Finding the biaxial strain in the (0001) plane that gives AlGa6As4N3 (R3m) the wanted density

The aim is to find the biaxial strain in the (0001) plane at which AlGa6As4N3 (R3m) reaches a density of 5.314 g/cm³, to within 0.010 g/cm³. We use PBEsol calculations, run in VASP. The workflow supports runs at -1, 0, +1 and +2 % and at no other settings.

The starting point is +1 %, with a result of 5.241 g/cm³. The value so far is too low. Since stretching a crystal usually lowers its density, the next setting to try is 0 %, which gave 5.319 g/cm³. That falls within the tolerance, which finishes the search after two runs.